Which of 17 crystals of space group R32 has a volume per atom of 10.3 Å³, to within 0.5 Å³? To answer this, the volume per atom is calculated candidate by candidate with PET-OMat-S, using UPET 0.3.1. The table below gives the known mean atomic mass of all candidates.

| candidate | mean atomic mass (u) |
|---|---|
| Zr3Hf2Al | 109.61 |
| ScInO3 | 41.55 |
| Nb3W5 | 149.74 |
| TaAl5 | 52.64 |
| Sr2SiCO6 | 31.13 |
| Ba6Pt5O15 | 78.44 |
| Hf3Ga2W3 | 153.30 |
| Zr3Ti2Al | 66.06 |
| Nb3Al2Mo3 | 77.57 |
| Ta3Nb3P5C | 82.37 |
| Ba3Al3SiGe2 | 74.03 |
| SrSc2TiO6 | 32.14 |
| Sc2TiBiO6 | 44.28 |
| Au5Sn | 183.93 |
| LaScAl2O6 | 33.38 |
| LiMnC2O6 | 18.19 |
| GaAu5 | 175.76 |

In earlier results for crystals of space group R32, those with a higher mean atomic mass have mostly shown a larger volume per atom too, and the selection of candidates relies on this.

1. For Hf3Ga2W3, with which the search opens, the result is 17.7 Å³.
2. Because the last result is too high, we move to Zr3Ti2Al, whose mean atomic mass of 66.06 u is lower. The calculation yields 20.1 Å³.
3. Contrary to the guiding rule, Zr3Ti2Al moved the result away from the target, indicating that more than the mean atomic mass is involved. We continue with the remaining candidates. To bring the value down toward the target, a crystal with a lower mean atomic mass is chosen next: LiMnC2O6, at 18.19 u, which gives 10.3 Å³.

This crystal thus meets the target within the tolerance, which concludes the search after three runs.